Finding a crystal with a given electronic permittivity among crystals of space group P6_3/mmc

PBE calculations in VASP, done one candidate at a time, are used to find which of 11 crystals of space group P6_3/mmc has an electronic permittivity within 0.30 of 6.75.

The table below gives the minimum direct gap for each candidate, taken from earlier calculations.

| candidate | minimum direct gap (eV) |
|---|---|
| CsCdBr3 | 2.90 |
| LiBeBi | 1.31 |
| LiAlC | 1.84 |
| ScInO3 | 2.20 |
| YCuO2 | 2.64 |
| Li3P | 2.13 |
| YAgO2 | 2.72 |
| CsMgBr3 | 4.04 |
| YAuO2 | 2.78 |
| SrReH9 | 3.69 |
| GaAgO2 | 1.64 |

We can use a trend from earlier results for crystals of space group P6_3/mmc: those with a larger minimum direct gap mostly show a lower electronic permittivity.

1. We start with YCuO2, which gives 4.87.
2. Since the result is below the target, the next candidate should have a smaller minimum direct gap. We choose Li3P (2.13 eV), which gives 6.89.

This crystal meets the target within the tolerance, and no further candidates need to be checked.